### Setting the change in volume per atom of BaZnSe2 (P3m1) through the choice of pressure

For BaZnSe2 (P3m1), the pressure giving a change in volume per atom of -6.26 % within 0.20 % is located with AM05 calculations in VASP. The accessible settings are limited to 0.5, 1, 1.5 and 2 GPa.

We start at 0.5 GPa, which gives -1.78 %. The first run used an extreme setting and gave a value above the target, so only settings on one side remain. The next is 1.5 GPa, which gives -4.86 %. From a straight line through the last two results, the target lies at about 1.95 GPa. We run at 2 GPa, the nearest setting available, and obtain -6.22 %. At 2 GPa, the result of -6.22 % meets the target. The search took three runs.